## On the choice of strain along [100] under uniaxial stress that gives Ga2InAsP2 (Imm2) a desired volume per atom

This section follows a search for the strain along [100] under uniaxial stress that gives Ga2InAsP2 (Imm2) a volume per atom of 22.66 Å³, within 0.01 Å³, the volume per atom being calculated with PET-MAD-S 1.6 in UPET. Only the settings -2.4, -1.6, -0.8 and 0 % are open to calculation, which means that the value in question has to be located within this fixed set.

The search opens with a run at 0 %, which gives 22.75 Å³.

It is known that stretching a crystal usually gives it more volume. With the current value too high, this fixes the side on which the search must continue, and the run with −0.8 % returned 22.66 Å³. That is close enough to 22.66 Å³, so no further run is needed.